Finding the pressure that gives WSe2 (P6_3/mmc) a chosen volume per atom

We want the pressure at which WSe2 (P6_3/mmc) has a volume per atom of 19.3 Å³, give or take 0.1 Å³, and find it with rev-vdW-DF2 in VASP. The set of possible runs is fixed: 0, 2, 4 and 6 GPa.

A first calculation at 0 GPa yields 20.6 Å³. So far the result is too high, and we know that pressure lowers the volume per atom. That points to 2 GPa as the next setting. It gives 19.8 Å³. A linear estimate from the last two runs gives about 3.2 GPa. The nearest setting we can use is 4 GPa, and it yields 19.2 Å³. That is within the tolerance, and the search is complete.